The task: find among 13 crystals of space group P3m1 one whose minimum direct gap is 3.4 eV, within 0.1 eV. I worked through the candidates one at a time with GLLB-SC in GPAW. The geometries were relaxed beforehand, using PBE. The mean atomic mass is already known for all candidates, as listed here:

```
candidate  mean atomic mass (u)
Al2InN3                    35.1
ZrSi7C8                    24.0
AlIn2P3                    58.3
CaBe2CS                    20.4
Zn5CdS6                    52.6
MgZn7S8                    46.2
SiSn                       73.4
SiC                        20.0
Zn5CdO6                    44.6
Al3In2BN6                  33.8
CuAgCl2                    60.6
MgHg2SeS2                  94.8
SiGe5                      65.2
```

For crystals of space group P3m1, earlier results show a clear tendency: a higher mean atomic mass mostly comes with a smaller minimum direct gap. I let this guide the choice.

I started with AlIn2P3, which gives 2.1 eV.

The value is too low, so the next candidate has a lower mean atomic mass: Al2InN3, at 35.1 u, giving 2.2 eV.

Falling short of the target, I turned to a crystal with a lower mean atomic mass, SiC at 20.0 u. It gives 4.2 eV.

A linear estimate points to a mean atomic mass of roughly 26.0 u. Among the remaining crystals, ZrSi7C8 is closest at 24.0 u, and its result is 1.5 eV.

The result is below the target, so I picked CaBe2CS, whose mean atomic mass is lower at 20.4 u. It gives 3.5 eV.

That value is what I was looking for, so the search ends with this crystal.